The aim is to find the share of Zn replaced by Cu at which the transverse speed of sound of ZnO (rock salt) reaches 2.80 km/s, to within 0.02 km/s. Calculations with SevenNet-l3i5 in SevenNet are used for this. The available settings are limited to 0, 25, 50, 75 and 100 %.

First run: 2.28 km/s at 100 %. Too low at the first, end-of-range setting. That leaves settings on one side only. The next, 50 %, gives 2.80 km/s. That meets the target of 2.80 km/s within the tolerance, and the search stops after two runs.